**Finding the pressure that gives InCd2Ag4Pd (R-3m) a target volume per atom**

The aim here is to find the pressure at which InCd2Ag4Pd (R-3m) has a volume per atom of 18.94 Å³, within 0.06 Å³, using PBE calculations in VASP. Calculations can be carried out only at 0, 1.5, 3, 4.5 and 6 GPa, so any answer is restricted to these settings.

Starting at 4.5 GPa gives a value of 18.02 Å³.

At this point the result is too low. It is known that pressure lowers the volume per atom, so the search moves to 3 GPa, obtaining 18.29 Å³.

A linear estimate from the last two results puts the target at roughly −0.6 GPa, so the next run is at 0 GPa. It gives 18.91 Å³.

This meets the target of 18.94 Å³ within the tolerance, which concludes the search.